Lattice parameter a of Cu2AsCl (P3m1) as a function of pressure

Which pressure gives Cu2AsCl (P3m1) a lattice parameter a of 3.31 Å, within 0.01 Å? This is found by calculation, with r2SCAN+D3(BJ) in VASP 6.6.1. No setting other than 0, 1.5, 3 and 4.5 GPa can be run.

First run at 0 GPa: the result is 3.35 Å. The value so far is too high. Since pressure usually shortens the lattice parameters, the next setting is 3 GPa, on the side this points to. It gives 3.29 Å.

The last two runs, joined by a straight line, point to about 2.0 GPa. The run is made at 1.5 GPa, the nearest setting, and gives 3.32 Å. The result is within the tolerance. The search is complete after three runs.

Summary of every run, earliest first.

<table>
<tr><th>pressure (GPa)</th><th>a (Å)</th></tr>
<tr><td>0</td><td>3.35</td></tr>
<tr><td>3</td><td>3.29</td></tr>
<tr><td>1.5</td><td>3.32</td></tr>
</table>